For Ir (hcp), we look for the biaxial strain in the (0001) plane that gives a volume per atom of 14.003 Å³ within 0.030 Å³, using PBEsol calculations in VASP 6.6.1. The setup permits runs at -2, -1, 0, +1 and +2 %. No intermediate or further settings enter the calculation.

We start at +1 % and obtain 14.326 Å³. The current value is too high. Since stretching a crystal usually gives it more volume, the search moves to 0 %, which gives 14.149 Å³. A linear estimate from the last two runs places the target near -0.8 %. We run at -1 %, the closest setting available, and obtain 13.983 Å³. This lies within the tolerance, and the search ends after three runs.